We wanted to find the pressure at which Cu (fcc) had a lattice parameter a of 3.5092 Å, give or take 0.0040 Å. For that we ran PBE+D3(BJ) in Quantum ESPRESSO 7.5. Only the settings 0, 4, 8 and 16 GPa are admissible for the calculations.

Our first try was at 16 GPa, which came out at 3.4693 Å. Since pressure usually shortens the lattice parameters, and our value was too low, we went to 8 GPa next. It came out at 3.5078 Å. This result was close enough to the target of 3.5092 Å, and the search ended after two runs.